Among 9 crystals that contain vanadium, the one with a Young's modulus of 237.3 GPa is to be found, to within 10.0 GPa. The candidates are calculated one at a time in UPET with PET-OMat-S. The formation energy of each candidate is known from earlier calculations and is listed in the following table.

| candidate | structure | formation energy (eV/atom) |
|---|---|---|
| VPd2PtSi4 | Pm | -0.49 |
| TaV2W3 | Cmmm | -0.05 |
| V4WCN4 | P3m1 | -0.89 |
| V2CuAuTe4 | P-6m2 | -0.10 |
| Ti2VC2N | I4mm | -1.04 |
| TaVTeSe7 | P1 | -0.42 |
| V3Co4NiSi4 | Pm | -0.52 |
| Hf2VC3 | Immm | -0.73 |
| VW3 | Cmmm | -0.05 |

The choice of candidates can be guided by earlier results for crystals that contain vanadium. In those, the Young's modulus was mostly lower when the formation energy was higher.

First, Ti2VC2N is calculated, and a value of 434.9 GPa is found. The value is too high. The next candidate is therefore V3Co4NiSi4, whose formation energy of -0.52 eV/atom is higher, and 210.0 GPa is found for it. A lower formation energy should bring the value up, so Hf2VC3 is chosen, with -0.73 eV/atom. Its result is 412.8 GPa. The search ends without a match. From the results obtained so far and the rule used to guide the search, the wanted crystal is expected to have a formation energy between -0.73 eV/atom and -0.52 eV/atom, but none of the untried candidates falls in that range. The closest result, 210.0 GPa, was obtained for V3Co4NiSi4.